This section identifies a crystal among 9 crystals that contain nitrogen whose minimum direct gap equals 4.09 eV within 0.10 eV. Each candidate is calculated in turn with PBEsol in the unnamed code.

We list the volume per atom of all candidates, taken from earlier calculations, in the table below.

```
candidate  structure  volume per atom (Å³)
Si3N4         P6_3/m                  10.5
GaN           P6_422                  10.4
Cu3N           Pm-3m                  13.3
SrHfN2          R-3m                  14.0
LaWN3            R3c                  12.6
LaMoN3           R3c                  12.7
BN          wurtzite                   5.9
Li3N          P6/mmm                  10.8
Hf3N4          Fd-3m                  13.0
```

The choice of candidates follows a trend seen in earlier results for crystals that contain nitrogen. In these, a larger volume per atom usually comes with a smaller minimum direct gap. For Li3N, the first candidate, the calculation gives 1.29 eV. Since the result is too low, the next candidate has a smaller volume per atom. BN (5.9 Å³) gives 8.21 eV. To bring the value down, we move to GaN, which has a larger volume per atom (10.4 Å³). Its result is 1.49 eV. The search ends here without a match. Taken together with the rule that guides the search, the results so far place the wanted crystal at a volume per atom between 5.9 Å³ and 10.4 Å³, yet none of the untried candidates lies in that range. The closest result is that of GaN, with 1.49 eV.